## Searching elemental crystals for a target basal-plane thermal expansion coefficient at 300 K

This search covers 14 elemental crystals. The goal is a basal-plane thermal expansion coefficient at 300 K of 8 ×10⁻⁶/K, within 1 ×10⁻⁶/K. Each candidate is calculated in turn with PBEsol in VASP. For reference, the table gives the bulk modulus of all candidates. The numbers are from earlier calculations.

\begin{tabular}{lrr}
\hline
candidate & structure & bulk modulus (GPa) \\
\hline
Tc & hcp & 330.2 \\
Lu & hcp & 51.0 \\
Si & P6\_3/mmc & 93.8 \\
Ir & R-3m & 388.5 \\
C & P6\_3/mmc & 451.3 \\
Rh & R-3m & 295.5 \\
Os & hcp & 444.1 \\
Li & R-3m & 13.8 \\
Ba & hcp & 8.5 \\
Sn & P6\_3/mmc & 42.3 \\
As & R-3m & 56.5 \\
Ti & P6/mmm & 119.6 \\
Ir & hcp & 387.8 \\
Ca & P6\_3/mmc & 18.0 \\
\hline
\end{tabular}

The choice of candidate relies on earlier results for elemental crystals. In those results, the basal-plane thermal expansion coefficient at 300 K is mostly smaller where the bulk modulus is higher.

Candidate one is Ir (R-3m). Its calculated basal-plane thermal expansion coefficient at 300 K is 6 ×10⁻⁶/K. The value is too low. The next crystal, Tc, has a lower bulk modulus of 330.2 GPa. The result is 7 ×10⁻⁶/K. The search is complete after two runs. This crystal meets the target.